We want to know at which pressure the Fermi velocity of Sn (I4_1/amd) comes to 13.385 ×10⁵ m/s, allowing a deviation of 0.020 ×10⁵ m/s. Calculations with PBE in FLEUR MaX-R8.1 give the answer. The structures used here come from an earlier relaxation with PBEsol, not with the method of the present calculations. You may choose only among 0, 1, 2 and 3 GPa, since no other settings can be run.

At 0 GPa, the first run gives a value of 12.949 ×10⁵ m/s. The first run was made at an extreme setting, and the result was below the target. This leaves settings on one side only. We therefore try 2 GPa next and obtain 13.253 ×10⁵ m/s. Following a straight line through the last two points, the target should lie near 2.9 GPa. So the next run is at 3 GPa, the closest setting, and gives 13.384 ×10⁵ m/s. With this result close enough to 13.385 ×10⁵ m/s, the search ends after three runs.